For SiO2 (P4_12_12), which share of Si replaced by Ge gives a formation energy of -1.5968 eV/atom, within 0.0600 eV/atom? Each run is a PBE calculation in Quantum ESPRESSO. Only the following settings are available: 0, 25, 50, 75 and 100 %.

At 75 %, the first run gives -1.8904 eV/atom.

A second run is needed to find the direction, since the value is too low. At 100 % it gives -1.5974 eV/atom.

The result is close enough to the target -1.5968 eV/atom. No further run is needed.